Crystals of space group P222: crystal with a given band gap

Of 9 crystals of space group P222, one with a band gap of 2.3 eV, within 0.1 eV, is sought. Each candidate is calculated in turn with PBEsol in VASP. Values of mean nearest-neighbour distance from earlier calculations are as follows.

```
candidate  mean nearest-neighbour distance (Å)
GaInCdS4                                  2.35
SiGeSnPb5                                 2.78
Mg5Cd3S8                                  2.46
RbYCdN2                                   2.47
Sc3In5N8                                  2.11
In4Sb2AsP                                 2.67
GaInCdTe4                                 2.70
CsYCdN2                                   2.50
Mg5Cd3Se8                                 2.58
```

Trend for crystals of space group P222 from earlier results: larger mean nearest-neighbour distance, mostly smaller band gap. The candidates are chosen accordingly.

The first candidate is Mg5Cd3Se8. Its band gap: 1.7 eV.

Since the last result is too low, the next candidate has a smaller mean nearest-neighbour distance: Mg5Cd3S8, at 2.46 Å, giving 2.3 eV.

This crystal is the one sought, and the search ends.